This brief records a search for the biaxial strain in the (0001) plane that brings the volume per atom of NaNdS2 (R-3m) to 23.272 Å³, to within 0.030 Å³, using PET-OMat-S+D3(BJ) as implemented in UPET. Only the settings -1, -0.5, 0, +0.5 and +1 % are accessible to the calculations.

A first calculation is made at 0 %, with the result 23.532 Å³. At this stage the result is too high. It is known that stretching a crystal usually gives it more volume. The search therefore moves to -1 %, where the value is 23.265 Å³. With 23.265 Å³ at -1 %, the requirement is satisfied. In all, two runs were made.